Finding the right biaxial strain in the (0001) plane for a chosen minimum direct gap in Mo2Se3S (P3m1)

At which biaxial strain in the (0001) plane does the minimum direct gap of Mo2Se3S (P3m1) reach 1.34 eV, within 0.02 eV? Calculations with r2SCAN+D3(BJ) in VASP can answer this. Runs were possible at a fixed set of settings only. These were -1, 0, +1 and +2 %.

The first run is at 0 %. It gives 1.21 eV. That is too low. One run does not show which way to go, so we try +2 %. It gives 1.01 eV. A linear estimate puts the target at roughly -1.3 %. We try -1 %, the nearest setting, and get 1.33 eV. That meets the target of 1.34 eV, so the search is over.